## Adjusting pressure to obtain a given band gap for Na2Te (antifluorite)

The question is at which pressure the band gap of Na2Te (antifluorite) reaches 2.221 eV, within 0.030 eV. I answer it with PBEsol calculations in Elk 10.4.9. The set of settings I can compute is fixed to 0, 2, 4 and 6 GPa, and no other setting can be checked.

My first calculation is at 6 GPa, with a result of 2.570 eV. Because the starting setting was already at the edge of the range and its result was too high, the search can only move in one direction. I take 4 GPa and obtain 2.413 eV. From a straight line through the last two results, I expect the target near 1.6 GPa. At 2 GPa, the nearest setting I can use, the result is 2.230 eV. This is within the tolerance, so I stop here.